The question is at which pressure the lattice parameter a of SnSiO4 (P2_1/c) reaches 5.229 Å, within 0.004 Å. It is answered by calculations with PBEsol in VASP. At settings other than 0, 2.5, 5 and 7.5 GPa, no runs could be done.

Starting at 0 GPa, one obtains 5.277 Å. The current result is too high, and pressure usually shortens the lattice parameters. This fixes the side on which the next setting is chosen. At 2.5 GPa the calculation gives 5.253 Å. A straight line fitted through the two latest points meets the target near 5.0 GPa. The closest setting available, 5 GPa, yields 5.229 Å. With this value the tolerance is met, and the search is complete.